Which of 9 crystals of space group Pm-3m has a Young's modulus of 228 GPa, within 9 GPa? Candidates are calculated one at a time with LDA in GPAW. The table below collects the mean nearest-neighbour distance of each candidate, known from previous calculations.

| candidate | mean nearest-neighbour distance (Å) |
|---|---|
| Ca3AsN | 2.521 |
| HfNb3C4 | 2.227 |
| Ca3BiN | 2.593 |
| Ca3PN | 2.501 |
| CsLi3Br4 | 3.095 |
| LaSc3P4 | 2.712 |
| TiIn3N4 | 2.263 |
| Zr4PN3 | 2.357 |
| Ca3SbN | 2.573 |

For crystals of space group Pm-3m, past results show a larger mean nearest-neighbour distance usually together with a lower Young's modulus. Candidates are picked accordingly.

1. The search starts with Ca3BiN, whose Young's modulus comes out at 128 GPa.
2. Below target, so the next pick is Zr4PN3, whose mean nearest-neighbour distance, 2.357 Å, is smaller. Result: 346 GPa.
3. The two most recent results, joined by a straight line, point to a mean nearest-neighbour distance of roughly 2.485 Å. Ca3PN, with 2.501 Å, is the nearest remaining candidate, and its calculation gave 142 GPa.

The search ends here with no match after three runs. Going by the results so far and the rule that guided the search, the wanted crystal should have a mean nearest-neighbour distance between 2.357 Å and 2.501 Å, but none of the untried candidates falls in that range. The closest result was for Ca3PN, at 142 GPa.